Which of 11 crystals of three elements has a formation energy of −1.3811 eV/atom, within 0.0800 eV/atom? The formation energy is calculated with PBEsol in CP2K, one candidate at a time. Values of volume per atom, known from earlier calculations, are as follows for each candidate.

```
candidate	structure	volume per atom (Å³)
Ti3SiGe2	P6_3/mmc	17.01
LaYS3	P3m1	24.27
Si9Ge2Sn	Cm	21.94
V4CN3	Cmmm	8.57
Sc2AlN3	C2/m	10.34
HfSi2N4	P2_1/m	12.27
Ge3SnSe4	Cmmm	23.53
CdGeO3	R-3c	10.69
Ti2ZnPd	P4/mmm	15.20
RbSbP2	Fd-3m	47.92
NiPd5Ge3	Amm2	14.53
```

Among crystals of three elements, earlier results show a common trend: the larger the volume per atom, the higher the formation energy, in most cases. This trend directs the search.

The search begins with RbSbP2, and the result is 0.6070 eV/atom. The value is too high. Moving to a smaller volume per atom, we calculate Si9Ge2Sn, whose volume per atom is 21.94 Å³, and obtain 0.0631 eV/atom. Since the value exceeds the target, we turn to a crystal with a smaller volume per atom, Sc2AlN3 (10.34 Å³). Its result is −1.8364 eV/atom. A straight line through the last two results puts the target at a volume per atom of about 13.12 Å³. Of the remaining candidates, HfSi2N4 comes nearest (12.27 Å³) and gives −1.3127 eV/atom. With a result this close to −1.3811 eV/atom, this crystal is the one looked for, and the search is complete.